Finding a crystal with a target net spin moment per atom among crystals that contain germanium

The question is which of 11 crystals that contain germanium has a net spin moment per atom of 0.707 μB, within 0.040 μB. The net spin moment per atom is calculated for one candidate at a time with r2SCAN in the unnamed plane-wave code. Before these calculations, the structures had been relaxed with a different method, PBEsol.

The table below lists the density of states near the Fermi level of each candidate, as known from earlier calculations.

| candidate | DOS within 0.2 eV of the Fermi level (states/eV per atom) |
|---|---|
| HfMnGe (P-62m) | 0.33 |
| Mn2CoIrGe2 (P-6m2) | 0.51 |
| Co5Si3Ge2 (C2/m) | 0.33 |
| CoRuSiGe (P2_1) | 0.09 |
| Mn2IrGe (F-43m) | 1.06 |
| Fe3Ge2 (P-6m2) | 0.54 |
| Ti2Co2SiGe (P-6m2) | 0.67 |
| Mn2GaCo4Ge (R-3m) | 0.43 |
| FeNi3Ir3Ge (P4mm) | 0.76 |
| Co2Pd2SiGe (P-6m2) | 0.37 |
| Mn2ZnCoGe2 (P-6m2) | 0.52 |

In crystals that contain germanium, the density of states near the Fermi level and net spin moment per atom have tended to move together in earlier results: a higher density of states near the Fermi level mostly means a larger net spin moment per atom. That guides the search. Starting with Co5Si3Ge2, the calculated net spin moment per atom is 0.297 μB. That falls short, so the next candidate is Fe3Ge2, with a higher density of states near the Fermi level of 0.54 states/eV per atom. Its result is 1.305 μB. A straight line through the last two results puts the target at a density of states near the Fermi level of about 0.42 states/eV per atom. Of the remaining candidates, Mn2GaCo4Ge is closest, at 0.43 states/eV per atom, and it gives 1.152 μB. This is too high. Going to a lower density of states near the Fermi level leads to Co2Pd2SiGe, at 0.37 states/eV per atom, which gives 0.498 μB. So the search stops here without a hit. From what we have computed and the rule we followed, the density of states near the Fermi level of the wanted crystal should lie between 0.37 states/eV per atom and 0.43 states/eV per atom. None of the remaining untried candidates lies there, and the nearest value we found was 0.498 μB, for Co2Pd2SiGe.